**Mean nearest-neighbour distance of W4Se3S5 (Pm) as a function of biaxial strain in the (001) plane**

Sought here is the biaxial strain in the (001) plane at which W4Se3S5 (Pm) attains a mean nearest-neighbour distance of 2.4155 Å, within 0.0006 Å, as calculated with PET-OMAD-S+D3(BJ) in UPET 0.3.1. Runs are restricted to -1, -0.5, 0, +0.5 and +1 %, and no intermediate settings can be computed.

Starting at 0 %, the calculation yields 2.4189 Å. Because stretching a crystal usually moves its atoms apart, a value that is too high calls for a move toward -0.5 %. The run there gives 2.4158 Å. Since the result falls within the tolerance of the target, the search ends.